Setting the work function of HfSnTe2Se2 (single layer) through the choice of biaxial strain in its plane

We seek the biaxial strain in its plane at which the work function of HfSnTe2Se2 (single layer) reaches 5.59 eV within 0.02 eV, using calculations with PBE in Quantum ESPRESSO 7.5. Computations were restricted to 0, +1.2, +2.4 and +4.8 %.

At +2.4 %, the first run yields 5.68 eV. This is too high, and one run does not show which way to go, so a second run is made at +4.8 %. It gives 5.82 eV. From a straight line through the last two results, the target lies at about +0.9 %. We run at +1.2 %, the nearest setting available, and obtain 5.58 eV. This is within tolerance of the target, and the search ends.